At which biaxial strain in the (0001) plane does the band gap of Ga2O3 (R-3c) reach 2.728 eV, to within 0.030 eV? Calculations with RPBE in SIESTA answer the question. All geometries had first been relaxed with PBEsol, a different method from the one used here. The available runs cover -1.6, -0.8, 0, +0.8 and +1.6 % and nothing in between.

At 0 %, the first calculation yields 2.862 eV.

To see which way the value moves after a first result that is too high, we add a run at +1.6 % and obtain 2.576 eV.

Drawing a straight line through the last two points puts the target near +0.75 %. The closest setting we can use is +0.8 %, and it yields 2.724 eV.

The value meets the target of 2.728 eV within the tolerance. The search is complete after three runs.